# Progress report: biaxial strain in the (0001) plane and the maximum zone-centre phonon frequency without LO shift of HfMoN2 (P-6m2)

I am looking for the biaxial strain in the (0001) plane at which the maximum zone-centre phonon frequency without LO shift of HfMoN2 (P-6m2) comes to 655 cm⁻¹ (within 2 cm⁻¹), using PET-MAD-S 1.6 in UPET. My runs are restricted to -2, -1, 0, +1 and +2 %.

At +1 % I get 639 cm⁻¹.

The value is too low so far. With only one point the direction is unknown, so next I calculated at 0 % and got 656 cm⁻¹. This meets the target within the tolerance, so I concluded the search after two runs.